We sought the thickness of a film with (10-10) faces at which the electron affinity of AgCl (wurtzite) reaches 4.84 eV, within 0.01 eV, using rSCAN calculations in VASP 6.6.1. The atomic positions and cell parameters used were those obtained from a previous PBEsol relaxation. Runs are available at 3.6, 7.3, 10.9 and 14.6 Å and at no other settings.

The initial setting of 14.6 Å results in 4.86 eV. Since the first run was made at an extreme setting and the value obtained was too high, the remaining settings all lie on one side. Of these, 7.3 Å is the next, and it gives 4.61 eV.

As the target falls between the results for 7.3 Å and 14.6 Å, the next run was placed at 10.9 Å. The value obtained is 4.84 eV. With the target of 4.84 eV now matched within the tolerance, the search ends after three runs.